I looked for a crystal among 11 crystals that contain antimony with an estimated Vickers hardness of 2.87 GPa within 0.08 GPa, calculating one candidate at a time with MACE-MPA-0 in MACE.

Previous calculations provide the volume per atom for all candidates, as follows:

```
candidate            volume per atom (Å³)
In7Sb3P4 (R3m)                     30.443
Ga4InSb4P (I-4)                    28.696
AlGaIn2Sb4 (P-42m)                 32.843
Al2GaIn3Sb4As2 (Cm)                30.678
Al4Sb2AsP (I-4)                    25.398
GaB3SbAs3 (Pmm2)                   17.152
AlGa3SbAs3 (Cm)                    24.966
Ga2InB2Sb5 (R3m)                   26.128
GaIn4Sb5 (I-4m2)                   34.784
GaIn3SbP3 (Amm2)                   27.247
In3SbP2 (P3m1)                     29.601
```

Among crystals that contain antimony, a larger volume per atom has mostly gone with a lower estimated Vickers hardness in earlier results. That guided the choice here.

GaB3SbAs3 comes first. The calculation gives 7.10 GPa. Too high. I moved to a larger volume per atom with GaIn4Sb5 (34.784 Å³), which gives 2.81 GPa. So this crystal is the one that was wanted, and no further candidates need to be checked.